Target for this search: a density of 13.662 g/cm³ for TaMo (CsCl type), within 0.010 g/cm³, set by choosing the biaxial strain in the (111) plane. The runs are done with EAM in LAMMPS. Runs are possible only at the following settings: 0, +0.5, +1 and +1.5 %.

The first run, at 0 %, gives 13.746 g/cm³. Our value at this stage is too high, and stretching a crystal usually lowers its density. The next setting is therefore +1 %, with a result of 13.589 g/cm³. A straight line through the last two runs reaches the target at about +0.54 %. The nearest available setting is +0.5 %, which gives 13.668 g/cm³. With this result inside the tolerance, no further runs are needed.